Setting the volume per atom of Mg3Al2O6 (R3m) by pressure

For Mg3Al2O6 (R3m), I searched for the pressure that gives a volume per atom of 10.25 Å³, within 0.04 Å³. The runs used SevenNet-l3i5 in SevenNet. At the moment the only settings I can compute are 0, 4, 8 and 12 GPa.

The first run, at 0 GPa, gives 10.77 Å³. The current value is too high. The relevant fact here is that pressure lowers the volume per atom. Following it, the next setting is 8 GPa. That run gives 10.27 Å³. This is close enough to 10.25 Å³. The search ends after two runs.